Among 12 crystals that contain antimony, one with a minimum direct gap of 0.76 eV, within 0.08 eV, is wanted. Calculations with r2SCAN in the unnamed plane-wave code treat one candidate at a time.

The following table gives the known mean atomic mass of each candidate.

| candidate | structure | mean atomic mass (u) |
|---|---|---|
| Cs2LiSbI6 | Fm-3m | 115.6 |
| Al4SbAs3 | Cm | 56.8 |
| GaSb | zinc blende | 95.7 |
| RbSbF6 | R-3 | 40.2 |
| AlGa4Sb5 | R3m | 91.5 |
| B7Sb2As2P3 | R3m | 40.1 |
| Al3Ga4Sb7 | R3m | 86.6 |
| Al2SbP | P3m1 | 51.7 |
| B6Sb5P | P31m | 58.7 |
| La2SbClF2 | P4mm | 78.8 |
| AlGa5Sb6 | P3m1 | 92.2 |
| AlGa2InSb4 | Amm2 | 96.0 |

Among crystals that contain antimony, a higher mean atomic mass has in earlier results mostly gone together with a smaller minimum direct gap. The search draws on this tendency.

The search starts with AlGa5Sb6. The result is 0.52 eV. Since the value is too low, the next candidate should have a lower mean atomic mass. For Al3Ga4Sb7 (86.6 u), the result is 0.74 eV. This value is close enough to the target of 0.76 eV. The search among the crystals ends here.